Which of 13 films with (100) faces that contain oxygen has an electron affinity of 2.8 eV, within 0.1 eV? To answer this, we run PBE calculations in VASP, one candidate at a time.

The following table shows the mean nearest-neighbour distance of the candidates, which earlier calculations provide.

| candidate | crystal structure | film | mean nearest-neighbour distance (Å) |
|---|---|---|---|
| YCrO3(100) | Pnma | 5.6 Å | 1.969 |
| ZrHfTi2O8(100) | Imm2 | 10.1 Å | 1.924 |
| Zr3Hf2O10(100) | – | 9 Å, Hf at the surface | 2.058 |
| Mg5ZnO6(100) | C2/m | 12.8 Å | 2.119 |
| HfO2(100) | I4_1/amd | 4.0 Å | 1.978 |
| LaAlO3(100) | I4/mcm | 8.1 Å | 1.976 |
| LuTiClO3(100) | C2/m | 4.8 Å | 2.040 |
| BaLaGaO4(100) | I4mm | 4.0 Å | 2.157 |
| Mg3ZnO4(100) | I4/mmm | 6.4 Å | 2.114 |
| ZnSiO3(100) | C2/m | 11.8 Å | 1.824 |
| Mg3Zn2Sn3O8(100) | – | 8 Å, Sn at the surface | 2.080 |
| Zr3Ti2O10(100) | – | 9 Å, Ti at the surface | 1.978 |
| ZrSO(100) | P4/nmm | 7.2 Å | 2.295 |

Among films with (100) faces that contain oxygen, a larger mean nearest-neighbour distance mostly goes with a smaller electron affinity, according to earlier results. This guides which candidate I pick next. We begin the search with YCrO3(100). Its electron affinity comes out as 3.4 eV. Since the last value is too high, the next candidate is Zr3Hf2O10(100), with a larger mean nearest-neighbour distance of 2.058 Å. We obtain 2.0 eV. To raise the result, we look for a crystal with a smaller mean nearest-neighbour distance. HfO2(100), at 1.978 Å, gives 2.9 eV. HfO2(100) meets the target with 2.9 eV, after three runs.